# Setting the density of Pt2TeSeS2 (Cm) by way of the strain along [100] under uniaxial stress

The question is at what strain along [100] under uniaxial stress the density of Pt2TeSeS2 (Cm) equals 9.70 g/cm³, give or take 0.01 g/cm³. Each run is an LDA calculation in VASP. Keep in mind that runs are restricted to -3, -2, -1 and 0 %.

Run one is at 0 % and yields 9.52 g/cm³. We are too low at the moment. Since stretching a crystal usually lowers its density, -2 % is the sensible next step. It comes out at 9.64 g/cm³. Going by a straight line through the last two results, the target should be near -3.0 %. At -3 %, the nearest setting, we get 9.70 g/cm³. Good enough. The search is finished.